Finding a target bulk modulus among crystals that contain aluminium

We now ask which of 10 crystals that contain aluminium has a bulk modulus of 144 GPa, within 4 GPa. The bulk modulus is calculated with MACE-MPA-0 in MACE, one candidate at a time.

The table below summarizes the formation energy of each candidate, taken from earlier calculations.

| candidate | structure | formation energy (eV/atom) |
|---|---|---|
| AlIn2Bi3 | P3m1 | 0.0491 |
| Al4AsP2N | R3m | -0.5601 |
| Al3NiCu2 | P-3m1 | -0.3475 |
| Al3NiCuRh | Amm2 | -0.5125 |
| Al2InSb2As | Cm | -0.2055 |
| YScAlN3 | Pm | -1.4633 |
| ZrHfAlN3 | P3m1 | -1.4704 |
| AlGaSe3 | R-3c | -0.5360 |
| TiAlCuRh | P4mm | -0.5635 |
| Al6Cu5Rh | Pmmm | -0.3399 |

The choice is guided by what earlier results show for crystals that contain aluminium. Within this group, a higher formation energy mostly comes with a lower bulk modulus.

1. We begin with ZrHfAlN3, which gives 224 GPa.
2. We are above the target, and a crystal with a higher formation energy comes next: TiAlCuRh, at -0.5635 eV/atom. Its result is 153 GPa.
3. The last two results give a linear estimate. The target should lie at a formation energy of about -0.4485 eV/atom. Among those left, Al3NiCuRh is closest at -0.5125 eV/atom. It yields 147 GPa.

With this, the target of 144 GPa is met, and the search among the crystals ends.